Goal: among 12 crystals that contain lanthanum, one with a band gap of 1.8 eV, within 0.2 eV. I run LDA in the unnamed plane-wave code on the candidates one after the other.

For each candidate I already have the mean atomic mass:

\begin{tabular}{lr}
\hline
candidate & mean atomic mass (u) \\
\hline
LaScO3 (Pnma) & 46.4 \\
La3SbO3 (C2/m) & 83.8 \\
La2InNi2 (P4/mbm) & 102.0 \\
LaN (rock salt) & 76.5 \\
LaPd3S4 (Pm-3n) & 73.3 \\
LaNi2Ge2 (I4/mmm) & 80.3 \\
LaTl3 (Cu3Au type) & 188.0 \\
LaN (P4/nmm) & 76.5 \\
LaI3 (Cmcm) & 129.9 \\
LaTiO2N (P2\_1) & 46.6 \\
LaOF (P4/nmm) & 58.0 \\
LaWN3 (P2\_1/m) & 73.0 \\
\hline
\end{tabular}

From what I have seen before for crystals that contain lanthanum, the band gap tends to fall as the mean atomic mass rises. I pick candidates on that basis.

The first candidate is LaTl3, and its band gap comes out as 0.0 eV.

Too low. I moved to La2InNi2, whose mean atomic mass is lower (102.0 u), and got 0.0 eV.

Below target. Next candidate: LaOF, mean atomic mass 58.0 u, which is lower. It gives 4.6 eV.

The last two results point, along a straight line, to a mean atomic mass near 84.8 u. I ran La3SbO3, whose mean atomic mass is 83.8 u, and got 0.7 eV.

That is too low, so next is a crystal with a lower mean atomic mass: LaPd3S4, at 73.3 u. It gives 0.0 eV.

The result for LaPd3S4 moved away from the target, against the rule of thumb, so the mean atomic mass is not all that counts. To bring the value up I chose LaWN3, whose mean atomic mass of 73.0 u is lower. Its result is 1.7 eV.

Close enough to 1.8 eV. This is the one.